Searching crystals of space group P3m1 for a chosen density of states near the Fermi level

Using VASP with LAK, the density of states near the Fermi level is calculated for one candidate at a time, to find which of 13 crystals of space group P3m1 has a value of 0.191 states/eV per atom, within 0.030 states/eV per atom. For the relaxation of the crystal structures, r2SCAN+rVV10 was used, a different method from the one behind these values.

Before the search starts, the mean atomic mass of each candidate is known. The values are given below.

<table>
<tr><th>candidate</th><th>mean atomic mass (u)</th></tr>
<tr><td>Ga2BSbN2</td><td>50</td></tr>
<tr><td>VWSe2S2</td><td>76</td></tr>
<tr><td>HfWSe2S2</td><td>97</td></tr>
<tr><td>PtTeO</td><td>113</td></tr>
<tr><td>HfTeO</td><td>107</td></tr>
<tr><td>IrTeO</td><td>112</td></tr>
<tr><td>TaPt2Te3Se3</td><td>132</td></tr>
<tr><td>Re2TeSe3</td><td>123</td></tr>
<tr><td>AlGa2SbN2</td><td>53</td></tr>
<tr><td>TaNbTe3S</td><td>115</td></tr>
<tr><td>Ga2InSbN2</td><td>67</td></tr>
<tr><td>HfNbTe3S</td><td>114</td></tr>
<tr><td>TiWSe2S2</td><td>76</td></tr>
</table>

Previous results for crystals of space group P3m1 indicate that the density of states near the Fermi level is mostly higher where the mean atomic mass is higher. This relation guided the search.

The search starts with VWSe2S2, which gives 0.553 states/eV per atom. The result lies above the target, so Ga2BSbN2 is tried next, as its mean atomic mass is lower (50 u). It gives 0.127 states/eV per atom. The last two results give a straight line. The target lies at a mean atomic mass of about 54 u. Of the candidates left, AlGa2SbN2 is closest (53 u). It gives 0.174 states/eV per atom. This result is close enough to the target of 0.191 states/eV per atom, so the search ends with this crystal after three runs.